**Finding a crystal with a specified formation energy among crystals that contain zirconium**

The search is for a crystal among 10 crystals that contain zirconium whose formation energy is −3.9353 eV/atom within 0.1000 eV/atom. Calculations with LDA in VASP are done for one candidate at a time.

From earlier calculations, mean nearest-neighbour distance is available for every candidate and is given in the table below.

| candidate | structure | mean nearest-neighbour distance (Å) |
|---|---|---|
| ZrHfTi2Si2Ge2 | Pm | 2.55 |
| ZrWSi2 | Pmmm | 2.61 |
| ZrTiN2 | P3m1 | 2.16 |
| Ce2ZrO6 | P-3m1 | 2.23 |
| ZrNbCN | I4_1md | 2.22 |
| ZrHfO4 | Pc | 2.06 |
| ZrTa2C3 | I4/mmm | 2.22 |
| MgZrAlIr | F-43m | 2.75 |
| ZrTiCN | R3m | 2.18 |
| Zr2MoC2N | P3m1 | 2.22 |

Earlier results for crystals that contain zirconium indicate that those with a larger mean nearest-neighbour distance mostly have a higher formation energy, and the choice was guided by this. The search begins with Ce2ZrO6. Its formation energy comes out as −3.8220 eV/atom. This is too high, so a crystal with a smaller mean nearest-neighbour distance is taken next: ZrNbCN, with a mean nearest-neighbour distance of 2.22 Å. It gives −1.2774 eV/atom. The rule of thumb fails for ZrNbCN, whose result is further from the target. This shows that mean nearest-neighbour distance is not the whole story, and the search continues. As the result is above the target, ZrHfO4 was chosen next for its smaller mean nearest-neighbour distance (2.06 Å). This gives −3.9417 eV/atom. This is therefore the crystal that was being looked for, with the target of −3.9353 eV/atom met within tolerance.